Using MS2 in VASP, candidates from 9 crystals that contain zinc are calculated in turn to find an effective hole mass of 0.310 mₑ, within 0.009 mₑ. Before these runs, all structures were relaxed using r2SCAN. Known minimum direct gap of the candidates, taken from earlier calculations:

| candidate | structure | minimum direct gap (eV) |
|---|---|---|
| Zn5HgTe6 | Cm | 1.0 |
| Zn2SiGeAs4 | Pc | 1.1 |
| Zn3Te2Se | Imm2 | 1.3 |
| Zn2SeS | Cm | 2.0 |
| Zn2SeS | P3m1 | 1.8 |
| ZnCd6Te6Se | Cm | 0.9 |
| Zn2SiGeP4 | Pc | 1.7 |
| Zn6Te4SeS | C222 | 1.3 |
| Zn4Te3Se | P-4m2 | 1.4 |

In crystals that contain zinc, minimum direct gap is a useful guide, since earlier results mostly pair a larger minimum direct gap with a larger effective hole mass.

1. Starting with Zn2SiGeAs4: 0.187 mₑ.
2. Since the value is too low, Zn2SiGeP4 is tried next for its larger minimum direct gap of 1.7 eV. It gives 0.353 mₑ.
3. A linear estimate from the last two results points to a minimum direct gap near 1.5 eV. The closest remaining candidate is Zn4Te3Se, at 1.4 eV, which gives 0.226 mₑ.

Ending the search here. From the results so far and the guiding rule, the wanted crystal should have its minimum direct gap between 1.4 eV and 1.7 eV. No candidate left untried falls between these values. Closest so far: Zn2SiGeP4 at 0.353 mₑ.